For Si3Sn (P-4m2), the biaxial strain in the (001) plane giving a strain normal to the plane of 2.725 %, within 0.300 %, was sought. The runs used PET-OMat-S in UPET 0.3.1. Runs were available for -3, -1.5, +1.5 and +3 %, and only for these.

Starting at +3 %, the calculation returned −2.550 %. The value so far was too low. Because a crystal that is stretched in a plane usually gets thinner across it, the next run used −1.5 %, which gave 1.371 %. The straight line through the last two points crossed the target at about −3.1 %. At −3 %, the nearest setting, the result was 2.646 %. The result lay within the tolerance of the target, so no further runs were made.